# Setting the mean nearest-neighbour distance of Si (I4_1/amd) by varying the biaxial strain in the (001) plane

The task is to find the biaxial strain in the (001) plane at which Si (I4_1/amd) has a mean nearest-neighbour distance of 2.46 Å, to within 0.01 Å. Each run uses PBEsol in GPAW 26.7.0. Runs can only be done at -1, 0, +1 and +2 %. Nothing in between is available.

A first run at 0 % gives a value of 2.48 Å. So far the result is too high. It is known that stretching a crystal usually moves its atoms apart. This points to -1 % as the next setting, and it gives 2.46 Å. The target of 2.46 Å is met within the tolerance, and the search finishes after two runs.